### Finding the pressure at which LaYCr2O6 (R3) reaches a target mean nearest-neighbour distance

Finding the pressure at which the mean nearest-neighbour distance of LaYCr2O6 (R3) is 2.0397 Å, within 0.0010 Å, took several PET-OMat-S calculations in UPET, which I describe below. I should add that I can only run the calculations at 0, 2.5, 5 and 7.5 GPa and at nothing in between.

To begin with I tried 0 GPa, which gave 2.0691 Å.
Since the value was too high and pressure usually brings the atoms closer together, the sensible next step was 5 GPa. It gave 2.0487 Å.
A straight line through the last two runs reaches the target at about 7.2 GPa, and the nearest setting available is 7.5 GPa, which gave 2.0397 Å.
This run, at 7.5 GPa, gave 2.0397 Å, which is close enough to 2.0397 Å, and so three runs were enough.

Below is the full list of those runs, kept in the order in which they were made.

| pressure (GPa) | mean nearest-neighbour distance (Å) |
|---|---|
| 0 | 2.0691 |
| 5 | 2.0487 |
| 7.5 | 2.0397 |